Aim: find the biaxial strain in the (001) plane at which LiInTe2 (I-42d) has a volume per atom of 34.375 Å³, within 0.090 Å³. Calculations with SevenNet-l3i5 in SevenNet. Settings that can be run are limited to 0, +1.5, +3 and +4.5 %.

The first calculation, at 0 %, yields 34.091 Å³.
So far the value is too low. The next run uses +1.5 %, chosen because stretching a crystal usually gives it more volume. It gives 34.545 Å³.
Between 0 % and +1.5 % there is no further setting, and the target 34.375 Å³ lies between their results without either being within tolerance. Nearest result: 34.545 Å³, from +1.5 %. Estimated crossing by straight line: about +0.9 %.